The aim is to find the biaxial strain in the (0001) plane at which LaLuO3 (P3m1) attains a density of 8.33 g/cm³, to within 0.01 g/cm³. Calculations with PET-OMat-S in UPET 0.3.1 provide the answer. We restrict the runs to -2, -1, 0, +1 and +2 %, and no intermediate settings are computed.

Starting at 0 %, we find 8.17 g/cm³. The search now has a value that is too low. Because stretching a crystal usually lowers its density, it turns to -2 %, and this run produces 8.33 g/cm³. This meets the target of 8.33 g/cm³ within the tolerance, so no further runs are needed.